Among 11 crystals that contain indium we look for a crystal whose estimated Vickers hardness is 5.5 GPa to within 0.2 GPa. Each candidate is calculated separately with LDA, using CP2K. The table below gives the mean nearest-neighbour distance of every candidate, taken from earlier calculations.

\begin{tabular}{lr}
\hline
candidate & mean nearest-neighbour distance (Å) \\
\hline
Al2In2As3P (Amm2) & 2.4520 \\
AlInAs2 (P-4m2) & 2.4911 \\
AlIn2Sb3 (P3m1) & 2.7148 \\
In2SbAs (P-4m2) & 2.6816 \\
AlIn3N4 (P-43m) & 1.9936 \\
Al2InAsP2 (P3m1) & 2.4111 \\
InN (zinc blende) & 2.1493 \\
Ga3InAsN3 (Cm) & 2.0406 \\
Ga5In3Sb8 (I-4m2) & 2.6654 \\
AlGaIn2Sb4 (Pmm2) & 2.6819 \\
In4SbP3 (P-43m) & 2.5789 \\
\hline
\end{tabular}

For crystals that contain indium, earlier results suggest that a larger mean nearest-neighbour distance usually comes with a lower estimated Vickers hardness, so the choice follows that trend.

For AlIn3N4, chosen first, the result is 10.3 GPa. The value is too high. Moving to a larger mean nearest-neighbour distance, we calculate In4SbP3, whose mean nearest-neighbour distance is 2.5789 Å, and obtain 4.3 GPa. From a linear estimate, the target corresponds to a mean nearest-neighbour distance of roughly 2.4618 Å. We therefore calculate Al2In2As3P, whose mean nearest-neighbour distance of 2.4520 Å is nearest to this, and obtain 5.4 GPa. The search ends here after three runs: this crystal meets the target.